**Searching among crystals that contain indium for a given maximum zone-centre phonon frequency without LO shift**

The search concerns 14 crystals that contain indium, and the goal is a maximum zone-centre phonon frequency without LO shift of 569.9 cm⁻¹, within 30.0 cm⁻¹. With PET-OMAD-S in UPET, the candidates are calculated one at a time.

The table that follows lists the mean nearest-neighbour distance of each candidate, taken from earlier calculations.

| candidate | mean nearest-neighbour distance (Å) |
|---|---|
| YIn2BN4 (I4/mmm) | 1.872 |
| ScInN2 (P-3m1) | 2.271 |
| Al2InPt (P-3m1) | 2.571 |
| Ga2InSb3 (Imm2) | 2.673 |
| Ga3In2Sb5 (R3m) | 2.691 |
| Sc2InN3 (P3m1) | 2.098 |
| ZnIn2SnN4 (Pm) | 2.070 |
| In4SbAs2P (Pmm2) | 2.617 |
| AlIn4N5 (R3m) | 2.073 |
| SrIn2H2 (P-3m1) | 2.080 |
| Zr4AlIn (P-6m2) | 2.866 |
| In3SbS3 (R3c) | 2.625 |
| AlInBAs3 (Imm2) | 2.336 |
| Ga3InSb2P6 (P-4m2) | 2.437 |

For crystals that contain indium, earlier results link a larger mean nearest-neighbour distance to a lower maximum zone-centre phonon frequency without LO shift in most cases. The choice of the next candidate follows this rule.

The search starts with In4SbAs2P. Its maximum zone-centre phonon frequency without LO shift is 300.7 cm⁻¹. The result lies below the target. The next candidate therefore has a smaller mean nearest-neighbour distance, namely AlInBAs3 at 2.336 Å, and gives 555.8 cm⁻¹. Since this falls within the tolerance, the search is complete and this crystal is the answer.